## Finding the biaxial strain in the (100) plane that gives CaCuO2 (P4/mmm) a chosen density

This page records a search for the biaxial strain in the (100) plane at which the density of CaCuO2 (P4/mmm) comes to 4.751 g/cm³, with a tolerance of 0.010 g/cm³. All runs use PBE+D3(BJ) in Quantum ESPRESSO 7.5. Any answer must be taken from the settings that can actually be run, which are -1, 0, +1 and +2 %.

The search begins with a run at +2 %, giving 4.709 g/cm³. So far the result is too low, and we know that stretching a crystal usually lowers its density. That points to +1 % as the next setting. It gives 4.774 g/cm³. The target of 4.751 g/cm³ sits between the values for the adjacent settings +1 % and +2 %, and neither lies within the tolerance. The search therefore stops with no setting found. The best of the two is +1 %, at 4.774 g/cm³, and linear interpolation suggests the target would be reached at about +1.4 %.